The task is to find, among 8 crystals that contain lead, a crystal whose shear modulus is 25 GPa to within 1 GPa. The shear modulus is computed with PBE+D3(BJ) in GPAW, one crystal after another.

Previous calculations have already given the mean nearest-neighbour distance of all candidates, summarised below.

| candidate | structure | mean nearest-neighbour distance (Å) |
|---|---|---|
| SnPbI6 | R3 | 2.9462 |
| CdPbI4 | P2/m | 3.0594 |
| TiPbI6 | R3 | 2.8144 |
| TiPbCl6 | R3 | 2.4158 |
| TiPbBr6 | R3 | 2.5820 |
| LaPb3 | Cu3Au type | 3.4598 |
| LaSnPb2 | P4/mmm | 3.4216 |
| PbO | P4/nmm | 2.3335 |

Among crystals that contain lead, a larger mean nearest-neighbour distance has so far mostly gone with a higher shear modulus. This guides the choice of the next candidate.

Starting with TiPbBr6, we find a shear modulus of 6 GPa. With the value too low, the next choice is LaPb3, which has a larger mean nearest-neighbour distance of 3.4598 Å and gives 26 GPa. So this is the crystal we were looking for.